This search goes through 12 films with (010) faces looking for a density of states near the Fermi level of 1.323 states/eV per atom (tolerance 0.040 states/eV per atom). Each candidate is calculated on its own, using PBE in VASP.

Below is the mean nearest-neighbour distance per candidate, as found in earlier calculations.

| candidate | crystal structure | film | mean nearest-neighbour distance (Å) |
|---|---|---|---|
| ZrTaMo(010) | Cmmm | 13.9 Å | 2.696 |
| TiRe(010) | – | 9 Å, Ti at the surface | 2.639 |
| Hf3CN2(010) | Immm | 9.1 Å | 2.190 |
| Hf2TiN3(010) | Immm | 6.7 Å | 2.160 |
| TaWMo(010) | Cmmm | 6.8 Å | 2.752 |
| MoAs(010) | Pnma | 10.1 Å | 2.498 |
| ZrHfCo4Si4(010) | C2/m | 3.7 Å | 2.318 |
| Fe3Co2Ni(010) | Cmmm | 17.5 Å | 2.439 |
| NbMoAs2(010) | P2_1/m | 3.5 Å | 2.542 |
| TiIrSi2(010) | Pmc2_1 | 4.7 Å | 2.442 |
| HfTaSi(010) | Amm2 | 5.3 Å | 2.649 |
| NiSi(010) | Pnma | 6.8 Å | 2.271 |

Among films with (010) faces, a larger mean nearest-neighbour distance mostly goes with a higher density of states near the Fermi level in earlier results. We use that to guide the choice.

Run 1 is TiRe(010), and the density of states near the Fermi level comes out as 1.190 states/eV per atom. Below target. Next is ZrTaMo(010), with a larger mean nearest-neighbour distance (2.696 Å). Result: 1.298 states/eV per atom. That matches 1.323 states/eV per atom within the tolerance, so this is our crystal.